Using SevenNet with SevenNet-l3i5, we determined which biaxial strain in the (10-10) plane brings the volume per atom of Ta2NbN3 (P-6) to 11.62 Å³, allowing a deviation of 0.01 Å³. Runs are available at -2.25, -1.5, -0.75 and 0 % and at no other settings.

At 0 %, the calculated value is 11.72 Å³. Because stretching a crystal usually gives it more volume, a result that is too high points towards -0.75 %. The calculation at that setting gives 11.63 Å³. With the target of 11.62 Å³ now matched within the tolerance, the search ends after two runs.